Goal: find the biaxial strain in the (001) plane at which the in-plane stress of AgAuPt2 (P2/m) reaches -2.4 GPa, within 0.4 GPa. Calculated with PET-OMat-S in UPET. We can compute at -1.5, -0.75, +0.75 and +1.5 % and at no other settings.

Run 1, at +0.75 %, gives 2.0 GPa.

-0.75 % is next, because more stretching needs more tensile stress and the value so far is too high. It gives -2.3 GPa.

Close enough to -2.4 GPa. Search done after two runs.